Target: a density of 9.180 g/cm³ for W4Te5Se3 (Pm), to within 0.008 g/cm³. Variable: biaxial strain in the (001) plane. Calculations: r2SCAN+D3(BJ), VASP 6.6.1. Calculations are available only at 0, +0.5, +1 and +1.5 %.

At 0 %, the calculation yields 9.238 g/cm³. It is known that stretching a crystal usually lowers its density. As the value so far is too high, the search continued with +1 %. The result was 9.134 g/cm³. By a linear estimate from the two latest runs, the target lies at about +0.56 %. The run is made at +0.5 %, the nearest possible setting, and gives 9.182 g/cm³. This is within the tolerance of the target, and the search ends.

Below, each run described above appears in the order it was made.

```json
[
  {"strain (%)": 0, "density (g/cm³)": 9.238},
  {"strain (%)": 1, "density (g/cm³)": 9.134},
  {"strain (%)": 0.5, "density (g/cm³)": 9.182}
]
```